The aim here is to find the pressure at which CaZn2O3 (P3m1) has a volume per atom of 12.07 Å³, to within 0.09 Å³. The runs were done with LDA in GPAW. Calculations are available only at the following settings: 0, 3, 6 and 12 GPa.

A first calculation at 0 GPa yields 12.85 Å³.

The value so far is too high. Since pressure lowers the volume per atom, the next setting to try is 6 GPa, which gives 12.31 Å³.

The last step went the right way but not far enough, so the next run is at 12 GPa, further on. It gives 11.86 Å³.

The search ends without a match. Settings 6 GPa and 12 GPa sit next to each other and bracket the target of 12.07 Å³, yet both miss it by more than the tolerance. Of the two, 12 GPa comes closest at 11.86 Å³, and linear interpolation puts the target at roughly 9.2 GPa.